Which of the crystals of space group R-3m that contain fluorine comes closest to a target density

To find a crystal among 11 crystals of space group R-3m that contain fluorine with a density of 2.57 g/cm³ (within 0.20 g/cm³), I calculated candidates one at a time using PBE in the unnamed code. For all candidates, the mean atomic mass is known beforehand:

| candidate | mean atomic mass (u) |
|---|---|
| Tl3F2 | 130.2 |
| CaF | 29.5 |
| YOF | 41.3 |
| Si2F3 | 22.6 |
| CdF2 | 50.1 |
| WF3 | 60.2 |
| Si2F | 25.1 |
| CaGeF2 | 37.7 |
| HfNbF3 | 65.7 |
| CaF2 | 26.0 |
| SiF | 23.5 |

For crystals of space group R-3m that contain fluorine, earlier results suggest that a higher mean atomic mass usually comes with a higher density, so the choice follows that trend.

First up is YOF, which gives 5.11 g/cm³.

That is too high, so a crystal with a lower mean atomic mass comes next: Si2F3, whose mean atomic mass is 22.6 u. It gives 2.52 g/cm³.

It falls within the tolerance, so the crystal has been found.